**Dependence of the volume per atom of AlIn3P4 (P-43m) on strain along [111] under uniaxial stress**

The aim was to find the strain along [111] under uniaxial stress at which the volume per atom of AlIn3P4 (P-43m) reached 24.221 Å³, within 0.020 Å³. This was determined by calculations with PBEsol in CP2K. No settings other than -3, -2, -1 and 0 % could be used for the runs.

A first calculation was carried out at 0 % and gave 24.357 Å³.

The current value was too high, and because stretching a crystal usually gives it more volume, the search turned to the side this implied. At -2 % the result was 24.100 Å³.

A linear estimate from the last two runs placed the target near -1.1 %. The run was made at the closest available setting, -1 %, and gave 24.228 Å³.

This value satisfied the tolerance set for the target, and the search finished after three runs in total.